# How we picked a crystal by its formation energy from crystals that contain sulfur

Here the task was to find, among 11 crystals that contain sulfur, a crystal with a formation energy of -0.93 eV/atom (tolerance 0.05 eV/atom). We worked through them one by one with TM calculations in VASP.

Here is the volume per atom for each candidate, as known from earlier calculations.

```
candidate	structure	volume per atom (Å³)
Ga2CuPSeS	C222_1	19.95
InAgS2	I-42d	24.27
BaTiS3	cubic perovskite	22.03
ZnS	P6_3mc	19.33
WS3	ReO3 type	25.36
MgS	wurtzite	22.35
Sr3Ga2S6	I4/mmm	23.57
Ag2HgSnSe2S2	Cm	25.91
Al2Se2S	Cm	23.19
GeS2	I-42d	22.86
SrAs2S6	P-31m	23.18
```

For crystals that contain sulfur, earlier results suggested that when the volume per atom was larger, the formation energy was mostly higher too. That steered the choice.

We started with InAgS2, which gave -0.40 eV/atom.

With the result above the target, we chose MgS, which had a smaller volume per atom at 22.35 Å³, and got -1.48 eV/atom.

A straight line through the last two results put the target at a volume per atom of about 23.33 Å³. Of the crystals left, Al2Se2S came nearest, with 23.19 Å³, and it gave -0.90 eV/atom.

That result met the target, and we were done after three runs.